## Band gap of MgTe (rock salt) as a function of biaxial strain in the (001) plane

At which biaxial strain in the (001) plane does the band gap of MgTe (rock salt) reach 0.496 eV, within 0.008 eV? This is determined by calculations with WC in Quantum ESPRESSO. No settings other than 0, +0.5, +1 and +1.5 % were considered in the calculations.

A first run is made at +1 %. It gives 0.428 eV. The result lies below the target. To find the direction, a second run is performed at +0.5 %, which yields 0.469 eV. A linear estimate through the last two results gives about +0.17 %. The closest available setting, 0 %, is used next and yields 0.511 eV. Between the neighbouring settings 0 % and +0.5 % the result passes through the target 0.496 eV, but neither setting gives a value within the tolerance. A straight line through the two results meets the target at about +0.18 %. The closer setting is 0 %, with 0.511 eV.